Finding a crystal with a target maximum atomic spin moment among crystals that contain iridium

In this example we have 12 crystals that contain iridium and want to find one whose maximum atomic spin moment is 6.68 μB, within 0.20 μB. The maximum atomic spin moment is calculated for one candidate at a time, using PBE+U in VASP. The table below lists the volume per atom of all candidates, taken from calculations done earlier.

```
candidate             volume per atom (Å³)
Ca7NiIr2O12 (R32)                     12.7
Gd3Ga8IrRu2 (Immm)                    18.7
GdPt3IrAs6 (C2/c)                     19.8
Mn4Ir2O9 (P-3c1)                      11.4
Sr2CoIrO6 (P-1)                       12.7
Na3Ni2IrO6 (C2/m)                     10.9
NaMnIrO4 (P4_322)                     12.4
Eu4Rh3Ir7B4 (R-3m)                    15.8
Sr3VIr2O9 (P6_3/mmc)                  12.8
Gd2PdIrSi2 (Pmc2_1)                   19.1
Gd2Rh4IrB4 (Fmmm)                     13.9
Eu3Ir4Sn4 (I-43m)                     24.6
```

We can let earlier results guide the search. Among crystals that contain iridium, those with a larger volume per atom have mostly also shown a larger maximum atomic spin moment.

A first calculation for NaMnIrO4 gives 4.42 μB. This is too low, so we next try a crystal with a larger volume per atom: Eu4Rh3Ir7B4, whose volume per atom is 15.8 Å³. It gives 6.68 μB. With this result we have found the crystal we were after, and no further calculations are needed. In total, the search for 6.68 μB took two runs.